Target: a minimum optical phonon frequency of 46 cm⁻¹ for ZnSnAs2 (I-42d), within 1 cm⁻¹. Setting: pressure. Method: PBE in VASP 6.6.1. The available settings are limited to 0, 1.5, 3 and 6 GPa.

At 0 GPa, the first result is 63 cm⁻¹. Run one used an extreme setting, and its value was too high. That leaves settings on one side only, and 3 GPa comes next, giving 54 cm⁻¹. Using a straight line through the two latest runs, the estimate is about 5.7 GPa. The nearest setting available is 6 GPa. Result: 46 cm⁻¹. This result is within tolerance, and the search is done.